**Choosing the share of Te replaced by S that gives Zn4Te3Se (P-43m) a target shear modulus**

The shear modulus of Zn4Te3Se (P-43m) is to be brought to 22.3 GPa, within 0.2 GPa, by choosing the share of Te replaced by S. Calculations use PBEsol+D3(BJ) in SIESTA 5.4.2. Only the settings 0, 33.3, 66.7 and 100 % are available for calculation.

The search starts at 100 %, which gives 33.5 GPa. A value that is too high at the end of the range leaves only one direction open. This was the case for the first run. The next run used 66.7 %. The calculation gave 27.1 GPa.

A linear estimate from the last two runs places the target near 42 %. The run at 33.3 %, the nearest available setting, gives 22.9 GPa. The last step went the right way but not far enough. The next run, further on at 0 %, gives 22.4 GPa. This result matches the target of 22.3 GPa within the tolerance. The search ends here, after four runs.